Selecting from crystals that contain gallium a crystal with a required minimum direct gap

The target is a minimum direct gap of 2.672 eV, within 0.100 eV, among 10 crystals that contain gallium. Calculations with HSEsol in the unnamed plane-wave code were done for one candidate at a time. All structures had first been relaxed with PBE, and these relaxed structures were then used for the calculations.

The following table lists the known mean atomic mass of each candidate.

| candidate | structure | mean atomic mass (u) |
|---|---|---|
| ScGa3O6 | Cm | 35 |
| Y2AlGaN4 | P3m1 | 41 |
| Al4GaAs4P | R3m | 51 |
| AlGa4As5 | I-4m2 | 68 |
| Ga2AsP | R3m | 61 |
| Ga3InN4 | P3m1 | 48 |
| GaInO3 | Cm | 47 |
| Sc2AlGa3N6 | Cm | 34 |
| InGaZnO4 | R3m | 45 |
| GaBO3 | R-3c | 26 |

The choice of candidates was guided by earlier results for crystals that contain gallium, in which a higher mean atomic mass is mostly accompanied by a smaller minimum direct gap. First, Ga2AsP was calculated, and the result is 1.506 eV. The result falls short of the target, so Al4GaAs4P was chosen for its lower mean atomic mass (51 u). It gives 2.023 eV. The value is below the target, so the next candidate has a lower mean atomic mass. This is InGaZnO4 (45 u), which gives 2.687 eV. This lies close enough to the target of 2.672 eV, so the search ended with this crystal after three runs.